This entry determines the strain along [001] under uniaxial stress at which SiGeO4 (Cmmm) attains a maximum zone-centre phonon frequency without LO shift of 878 cm⁻¹, within a tolerance of 1 cm⁻¹. The calculations use PBEsol and were run in Quantum ESPRESSO. Calculations can be performed only at the following settings: -1.2, 0, +1.2 and +2.4 %.

A first calculation at 0 % yields 875 cm⁻¹. Being too low, this value calls for a second run, since the direction of change cannot be inferred from one result. At +1.2 % the value is 872 cm⁻¹. Drawing a straight line through the two most recent results, one expects the target at roughly −1.2 %. At −1.2 %, the nearest setting to this, the value is 878 cm⁻¹. The run at −1.2 %, giving 878 cm⁻¹, satisfies the target of 878 cm⁻¹. In all, three runs were made.